Runs with HSE06 in VASP are used to find the share of Cd replaced by Hg that brings the band gap of Zn2Cd3Te5 (Imm2) to 1.6 eV, within 0.1 eV. The structures were relaxed beforehand with r2SCAN. Calculations are available only at 0, 33.3, 66.7 and 100 %.

Starting at 66.7 %, the value is 0.9 eV. The result lies below the target, and one run cannot tell which way to move. Trying 33.3 % gives 1.2 eV. Continuing in the same direction, a run at 0 % gives 1.6 eV. At 0 %, with 1.6 eV, the target of 1.6 eV is met after three runs.

For reference, the runs are listed below in the order they were made.

```
share replaced (%)  band gap (eV)
66.7                          0.9
33.3                          1.2
0                             1.6
```